Among 14 crystals that contain indium, we look for one with an effective hole mass of 2.370 mₑ ± 0.030 mₑ. Candidates are calculated one by one with r2SCAN+D3(BJ)-ATM in the unnamed plane-wave code. The band gap of each candidate is known from earlier calculations and listed below.

| candidate | structure | band gap (eV) |
|---|---|---|
| AlGa5In2As8 | I-4m2 | 0.8 |
| GaInTe2 | P6_3mc | 0.6 |
| AlGaIn2Sb3As | Cm | 0.5 |
| Sc2AlIn2N5 | R3m | 2.2 |
| In7AsP6 | Cm | 0.9 |
| ScAlIn2N4 | C2 | 2.2 |
| YV2InO8 | I-4 | 2.5 |
| Al2GaIn2P5 | R3m | 1.5 |
| Ga3InTeSe3 | P3m1 | 0.8 |
| Ga3In5Te2Se2S4 | P3m1 | 0.4 |
| In2Ag2SeS3 | C2 | 0.7 |
| Al3InAs4 | P-43m | 1.9 |
| InOF | Fddd | 2.2 |
| GaInS3 | R32 | 1.0 |

Earlier results for crystals that contain indium show that those with a larger band gap mostly have a larger effective hole mass. This guides the choice.

The first candidate is AlGaIn2Sb3As. Its effective hole mass comes out as 0.089 mₑ. To raise the result, the next crystal has a larger band gap: YV2InO8, 2.5 eV, giving 2.354 mₑ. This is the crystal sought, and the search stops here after two runs.